### Finding the pressure that gives La2O3 (P-3m1) a target elastic constant C11

Here we search for the pressure that brings the elastic constant C11 of La2O3 (P-3m1) to 216 GPa within 2 GPa, using PBEsol in Quantum ESPRESSO. We can only run the calculation at the following settings: 0, 2, 4, 6 and 8 GPa.

The first run, at 8 GPa, gives 264 GPa.

With the first run at one end of the range giving too high a value, the search can only continue toward the other end. The next step is 6 GPa, which yields 252 GPa.

Drawing a straight line through the last two points, we expect the target at about 0.0 GPa. At 0 GPa, the nearest setting we can use, the result is 216 GPa.

This is close enough to 216 GPa, so the search is complete after three runs.

All the runs above appear in the table below, in the order in which they were performed.

| pressure (GPa) | C11 (GPa) |
|---|---|
| 8 | 264 |
| 6 | 252 |
| 0 | 216 |